Finding the thickness of a hydrogen-capped film with (110) faces that gives SiGe (zinc blende) a prescribed band gap

At what thickness of a hydrogen-capped film with (110) faces does the band gap of SiGe (zinc blende) come to 1.41 eV? A result within 0.06 eV is accepted, and each run is made with r2SCAN+rVV10 in VASP. The calculations were performed on structures previously relaxed with r2SCAN. Calculations can be carried out at the following settings only: 3.9, 5.9, 7.9 and 9.8 Å.

At 5.9 Å, the calculation yields 1.76 eV. This is too high, and from a single run the direction of the next step cannot be known. A second run is therefore made at 3.9 Å, giving 2.41 eV.

The change went the wrong way, and the search is turned around. At 7.9 Å, a value of 1.45 eV is found. The required value, 1.41 eV, is reproduced within the tolerance, and the search is concluded.